Calculations with PBE in CP2K are used to search 12 crystals that contain cadmium for one whose effective electron mass comes to 0.13 mₑ, allowing a deviation of 0.01 mₑ, with one candidate calculated at a time. Structural relaxation had been performed earlier with r2SCAN, and the resulting crystal structures were used as they were.

For each of the candidates, the minimum direct gap is known from previous calculations, as summarised in the table that follows.

\begin{tabular}{lrr}
\hline
candidate & structure & minimum direct gap (eV) \\
\hline
Mg3Zn2Cd3Te8 & Pm & 1.105 \\
CdPbSeS & P3m1 & 0.775 \\
Cd6TeSe2S3 & Cm & 0.493 \\
Zn2Cd4Se3S3 & P3m1 & 0.727 \\
ZnCd2WN4 & Pc & 1.621 \\
CdS & P6\_3mc & 1.093 \\
Zn4Cd2Te3S3 & Cm & 0.495 \\
Zn2CdSn3Se3S3 & P31m & 0.949 \\
Mg3Zn2Cd3Se8 & Pm & 1.203 \\
Mg2Cd4Se3S3 & P3m1 & 1.065 \\
Mg3Zn2Cd3S8 & Pm & 1.866 \\
Cd4Pb2Se3S3 & P3m1 & 1.312 \\
\hline
\end{tabular}

Earlier results for crystals that contain cadmium show that those with a larger minimum direct gap mostly have a larger effective electron mass, and this trend guides the choice of candidates. The search begins with Cd4Pb2Se3S3, whose effective electron mass comes out as 0.30 mₑ. The result lies above the target, so the next candidate should have a smaller minimum direct gap. This is Mg2Cd4Se3S3, whose minimum direct gap is 1.065 eV, and it yields 0.13 mₑ. With this result, the crystal in question is identified as the one that was sought, after two runs in total.